### Which biaxial strain in the (11-20) plane gives the target strain normal to the plane in NaLiTaVO6 (R3)

Aim: find the biaxial strain in the (11-20) plane at which NaLiTaVO6 (R3) has a strain normal to the plane of 0.98 %, within 0.20 %. Method: LDA, run in VASP 6.6.1. The available settings are -2.4, -1.2, +1.2 and +2.4 %, and no others.

Starting at -2.4 %, the value comes out at 2.16 %. -1.2 % is tried next because the value so far is too high and a crystal that is stretched in a plane usually gets thinner across it. The result is 1.01 %. The result is within the tolerance. The search is complete after two runs.